This entry searches 13 crystals that contain nitrogen for a minimum direct gap of 2.9 eV. A deviation of 0.1 eV is accepted. Each candidate is calculated in turn with PBEsol in VASP.

Earlier calculations provide the mean nearest-neighbour distance for all candidates. The table gives them.

```
candidate,mean nearest-neighbour distance (Å)
GaInB2N4 (Cm),1.701
Y3Sc2GaN6 (P3m1),2.300
Zr3Sn3N8 (Imm2),2.114
YGa2InN4 (P-42m),2.035
Y2ScGaN4 (R-3m),2.277
AlBN2 (P-4m2),1.693
YSc2In2N5 (Cm),2.262
Al3InN4 (P4/mmm),2.003
AlGaInN3 (Cmc2_1),1.936
BaSiN2 (Cmce),2.002
Ge3N4 (P31c),1.834
YSc2InN4 (R3m),2.287
Al4As3N (I-42m),2.137
```

For crystals that contain nitrogen, the mean nearest-neighbour distance and the minimum direct gap tend to move in opposite directions. A larger mean nearest-neighbour distance usually means a smaller minimum direct gap. The search uses this pattern.

For Y3Sc2GaN6, the first candidate, the minimum direct gap is 0.8 eV.

The target is higher. Hence GaInB2N4 is tried, whose mean nearest-neighbour distance is smaller at 1.701 Å. Its value is 1.9 eV.

A result that is too low calls for a smaller mean nearest-neighbour distance. The candidate AlBN2 has 1.693 Å. It yields 2.9 eV.

This result meets the target of 2.9 eV. The search ends with this crystal.